The task is to find the biaxial strain in the (0001) plane that gives ScGa2InO6 (R3) a minimum direct gap of 2.57 eV within 0.02 eV. Each run is a PBEsol calculation in CP2K 2026.2. Before these calculations, the structures had been relaxed with r2SCAN. The set of possible settings is fixed: -1.5, -0.75, 0, +0.75 and +1.5 %.

Starting at 0 %, the result is 2.87 eV. The value is above the target. With a single point the direction is unknown, so I tried -0.75 % next, which gives 2.94 eV.

This step took the value away from the target, so the next setting is +0.75 %, in the other direction. It gives 2.73 eV. A linear estimate from the last two points puts the target near +1.89 %. The closest setting that can be run is +1.5 %, and it gives 2.58 eV. With this result inside the tolerance, the search is complete after four runs.